For HgTe (zinc blende), which pressure gives a lattice parameter a of 6.40 Å within 0.01 Å? Calculations with r2SCAN in GPAW 26.7.0 decide. Restriction: the setting is limited to 0, 1, 2 and 4 GPa.

Starting at 0 GPa: 6.57 Å. The value so far is too high. Since pressure usually shortens the lattice parameters, the next setting is 2 GPa, on the side this indicates. It gives 6.48 Å. The last two runs, joined by a straight line, put the target near 3.8 GPa. Run at 4 GPa, the closest available: 6.40 Å. 6.40 Å at 4 GPa is within the tolerance. Search finished after three runs.